Screening films that contain thorium for a target ionisation energy

This search goes through 15 films that contain thorium, one at a time, until one shows an ionisation energy of 8.2 eV within 0.2 eV. Method: r2SCAN in the unnamed plane-wave code. Earlier calculations give the band gap of every candidate:

| candidate | crystal structure | film | band gap (eV) |
|---|---|---|---|
| Th5Si5S4O16(110) | – | 13 Å, S at the surface | 2.5 |
| ThNa2F6(10-10) | P-62m | 15.6 Å | 7.2 |
| ThAgPO(100) | P4/nmm | 4.0 Å | 0.5 |
| ThTi2O6(010) | C2/m | 5.7 Å | 3.3 |
| ThBaTe4(110) | C2/m | 5.7 Å | 1.4 |
| ThCl4(110) | I4_1/amd | 17.9 Å | 4.1 |
| ThSbTe(100) | P4/nmm | 8.8 Å | 0.6 |
| ThHfSi2O8(100) | I-4m2 | 10.3 Å | 4.7 |
| Th2CeO6(001) | Immm | 5.8 Å | 1.8 |
| ThSeO(100) | P4/nmm | 8.0 Å | 2.2 |
| ThSiO4(110) | – | 13 Å, O at the surface | 4.8 |
| Th5Si5Se4O16(110) | – | 13 Å, Se at the surface | 2.0 |
| ThGeO4(110) | I4_1/amd | 12.8 Å | 4.2 |
| ThSO(100) | P4/nmm | 7.9 Å | 2.6 |
| ThPdSn(110) | half-Heusler | 9.5 Å | 0.2 |

Among films that contain thorium, a larger band gap has mostly gone with a higher ionisation energy in earlier results, so that guides which candidate to try. A first calculation for ThSO(100) gives 5.2 eV. Since the value is too low, ThNa2F6(10-10) is tried next for its larger band gap of 7.2 eV. It gives 8.3 eV. That matches the target of 8.2 eV within the tolerance. Search done after two runs.